Search for a target band gap among crystals that contain lithium

Which of 12 crystals that contain lithium has a band gap of 4.92 eV, within 0.20 eV? To answer this, the band gap is computed for each candidate in turn, with PBE in VASP. Earlier calculations give the following values of mean nearest-neighbour distance for the candidates.

\begin{tabular}{lrr}
\hline
candidate & structure & mean nearest-neighbour distance (Å) \\
\hline
LiCuO2 & C2/m & 1.93 \\
Li6AlIn5 & P3m1 & 2.88 \\
LiMg2Ag & Heusler & 2.89 \\
Li8ZrO6 & R-3 & 1.94 \\
LiCNO & Cm & 1.45 \\
Li2AuBi & F-43m & 2.94 \\
Li2MnF6 & P-31c & 1.89 \\
LiAu4 & R-3m & 2.79 \\
Li4GeO4 & Cmcm & 1.86 \\
Ba2NaLiBi2 & P-62m & 3.35 \\
LiGaTe2 & I-42d & 2.69 \\
Li3Ag3SbAs & P3m1 & 2.67 \\
\hline
\end{tabular}

Among crystals that contain lithium, earlier calculations indicate that those with a larger mean nearest-neighbour distance generally have a smaller band gap, and the selection was made on this basis.

1. Li3Ag3SbAs is calculated first and gives 0.00 eV.
2. This result is too low, so a crystal with a smaller mean nearest-neighbour distance is taken next: LiCNO, with 1.45 Å. It gives 4.79 eV.

As the result lies within the tolerance, the search ended with this crystal.